A target electron affinity among films with (110) faces

The aim is to find which of 15 films with (110) faces has an electron affinity of 3.3 eV to within 0.1 eV. Candidates are taken one at a time and calculated with PBE in Quantum ESPRESSO 7.5. All structures used here were first relaxed with PBEsol.

We start from results that are already available. Earlier calculations give the following values of band gap for the candidates.

| candidate | crystal structure | film | band gap (eV) |
|---|---|---|---|
| BP(110) | zinc blende | 11.2 Å | 0.2 |
| AlIn2N3(110) | – | 11 Å, Al at the surface | 0.3 |
| InTe(110) | C2/m | 8.3 Å | 0.4 |
| Sn2IF3(110) | Cmcm | 12.2 Å | 2.7 |
| GeSn(110) | zinc blende | 10.8 Å, H-capped | 0.5 |
| PbSnS2(110) | P4/mmm | 8.7 Å | 0.2 |
| MgF2(110) | rutile | 16.4 Å | 6.0 |
| Zr3Sn3Te2S10(110) | – | 8 Å, Te at the surface | 0.3 |
| YSc4N5(110) | C2/m | 9.1 Å | 0.6 |
| ZrSnS4(110) | – | 8 Å, S at the surface | 0.9 |
| Ba2PtH6(110) | Cmce | 10.9 Å | 2.1 |
| YSc2N3(110) | I4/mmm | 4.6 Å | 0.4 |
| SiGe(110) | zinc blende | 7.8 Å, H-capped | 1.2 |
| Cd5Te2S3(110) | – | 10 Å, Te at the surface | 0.9 |
| BaTe(110) | rock salt | 19.7 Å | 1.2 |

In films with (110) faces, as earlier results show, the electron affinity mostly decreases as the band gap becomes larger. This served as our guide in the search.

1. We start with AlIn2N3(110), which gives 4.9 eV.
2. To bring the value down, we take Ba2PtH6(110), which has a larger band gap (2.1 eV). This gives 1.6 eV.
3. The result is below the target. We therefore pick InTe(110), whose band gap is smaller at 0.4 eV, and obtain 4.7 eV.
4. Too high, so we move to a larger band gap. The candidate SiGe(110) has 1.2 eV and gives 3.3 eV.

Since this crystal meets the target, we stop here.